Searching crystals that contain molybdenum for a set density of states near the Fermi level

Among 12 crystals that contain molybdenum, the aim was a density of states near the Fermi level of 0.73 states/eV per atom to within 0.03 states/eV per atom. Each candidate was calculated in turn with BEEF-vdW in VASP. The table gives the mean atomic mass of each candidate, known in advance.

```
candidate	structure	mean atomic mass (u)
PtIrMo6	Pm-3	120
Cr5Mo3	P4/mmm	68
HfMoSi	P-62m	101
MoSiC2	P6_3mc	37
TiAlWMo	P4mm	89
PtRhMo6	Pm-3	109
Mo3N	P6_322	75
TaPt2Mo5	P-4m2	131
TiPt2Mo5	P-4m2	115
AgPtMo6	Pm-3	110
NbMoSi	P-62m	72
PtRhMo2	Pmm2	122
```

Among crystals that contain molybdenum, earlier results had shown that the density of states near the Fermi level was mostly higher where the mean atomic mass was higher. We used this to pick candidates.

For the first candidate, TiPt2Mo5, the density of states near the Fermi level came out as 1.15 states/eV per atom.

Too high: the next choice was Mo3N, whose mean atomic mass was lower at 75 u. The result was 0.72 states/eV per atom.

It met the target of 0.73 states/eV per atom, so no further crystals were examined.